## Which share of Li replaced by Na gives LiC (Immm) the mean nearest-neighbour distance I want

At which share of Li replaced by Na does the mean nearest-neighbour distance of LiC (Immm) reach 1.897 Å, within 0.010 Å? I answered this with MACE-MPA-0+D3(BJ) calculations in MACE 0.3.16. The only settings available for runs are 0, 25, 75 and 100 %.

At 25 % the result is 1.774 Å.
The result is too low. I made a second run at 100 % to find the direction, and it gives 1.892 Å.
That is within the tolerance, so the search ends here.